Selecting among crystals that contain zirconium by electronic permittivity

Target: an electronic permittivity of 4.709, within 0.100. Candidates: 11 crystals that contain zirconium. Method: PBE in VASP, one crystal per run. The band gaps of the candidates, known from earlier calculations, are as follows:

| candidate | band gap (eV) |
|---|---|
| K2ZrB2O6 (R-3m) | 3.5 |
| Zr3GeO8 (C2/m) | 2.2 |
| BaSrZr2O6 (Imm2) | 3.5 |
| BaCaZr2O6 (Fm-3m) | 3.2 |
| ZrTiGe2O6 (P4mm) | 1.7 |
| Ce2ZrO6 (P-3m1) | 1.7 |
| ZrHfPb2O6 (P4mm) | 2.2 |
| Mg2ZrO4 (spinel) | 4.5 |
| ZrSiO4 (I-4m2) | 3.3 |
| Ca2ZrHfO6 (P4mm) | 3.5 |
| ZrTiSi2O8 (P3) | 4.1 |

We rely on a trend seen earlier for crystals that contain zirconium: where the band gap is larger, the electronic permittivity is mostly lower. This helps decide which candidate comes next.

Run 1: ZrSiO4, giving 4.103. That is below the target, so the next candidate should have a smaller band gap: BaCaZr2O6, whose band gap is 3.2 eV. It gives 4.759. That result is within the tolerance, so this crystal is the one sought.